The question is which biaxial strain in the (001) plane gives Al3NiRu2 (Cmmm) an in-plane stress of -5.93 GPa, within a tolerance of 0.60 GPa. Each step is a calculation with PBEsol, carried out in Quantum ESPRESSO. Because runs can only be performed at -1.5, -0.75, +0.75 and +1.5 %, the question comes down to choosing among these settings.

The search begins at +1.5 %, where the result is 5.41 GPa. It is known that more stretching needs more tensile stress. Since the value found so far is too high, the search shifts accordingly to +0.75 %, where the result is 2.84 GPa. A linear estimate from the last two runs points to roughly -1.81 %, so the next run uses the nearest available setting, -1.5 %, and yields -5.95 GPa. With that, the target of -5.93 GPa is met within the tolerance, and three runs turned out to be enough.

Here is the full set of runs, in the order in which they were performed.

| strain (%) | in-plane stress (GPa) |
|---|---|
| 1.5 | 5.41 |
| 0.75 | 2.84 |
| -1.5 | -5.95 |